Search among crystals of space group Cm that contain phosphorus for a target band gap

We search 13 crystals of space group Cm that contain phosphorus for a band gap of 0.384 eV within 0.060 eV. The band gap of each candidate is calculated separately with PBE+D3 in CP2K 2026.2. For each candidate, the formation energy has been calculated before. These values are summarised in the table that follows.

```
candidate       formation energy (eV/atom)
Al4As3P                            -0.5135
Al5InAs2P4                         -0.5247
Al7InSb4As2P2                      -0.3065
In2AsP                             -0.2269
Al2InAs2P                          -0.4515
Al2GaInSb2AsP                      -0.2502
GaIn4Sb3P2                         -0.1867
Al3AsP2                            -0.6037
AlIn2AsP2                          -0.3519
Al3InSb2AsP                        -0.2713
GaIn4Sb3AsP                        -0.1834
Al5In3Sb4As2P2                     -0.2521
Al4SbAs2P                          -0.3983
```

For crystals of space group Cm that contain phosphorus, earlier results link the formation energy to the band gap. Those with a higher formation energy mostly have a smaller band gap. The search makes use of this trend.

The first calculation, for Al4SbAs2P, gives 0.913 eV.

The result is above the target. A higher formation energy is chosen next: Al5In3Sb4As2P2, with -0.2521 eV/atom, which gives 0.408 eV.

The crystal therefore meets the target. No further candidates were examined.